Finding the biaxial strain in the (001) plane that gives TiNbSi4 (C2/m) a wanted density

We determine the biaxial strain in the (001) plane for which the density of TiNbSi4 (C2/m) equals 4.87 g/cm³ within 0.01 g/cm³, and we do so by running LDA calculations in VASP. The calculations are possible at -0.75, 0, +0.75 and +1.5 % and at no other setting.

The search starts at 0 %, where the result is 4.97 g/cm³.

So far the result is too high. We know that stretching a crystal usually lowers its density. This points to +1.5 %, which yields 4.87 g/cm³.

This lies within the tolerance of the target, so the search ends after two runs.